### Finding the biaxial strain in the (11-20) plane that gives AlGaInN3 (P3m1) a desired in-plane stress

Using UPET 0.3.1 with PET-OMat-S, we looked for the biaxial strain in the (11-20) plane at which AlGaInN3 (P3m1) attains an in-plane stress of −7.04 GPa, accepting results within 0.60 GPa. Runs are available at -1.5, -0.75, +0.75 and +1.5 % and at no other settings.

The first run, at +1.5 %, gives 6.16 GPa.
The value so far is too high. Since more stretching needs more tensile stress, the next run moved to +0.75 %, which gave 3.20 GPa.
From a straight line through the last pair of results, the target should be reached near −1.84 %. The nearest setting available to us is −1.5 %, and it yields −6.78 GPa.
That result lies within the tolerance, and no further runs were needed. The search took three runs in total.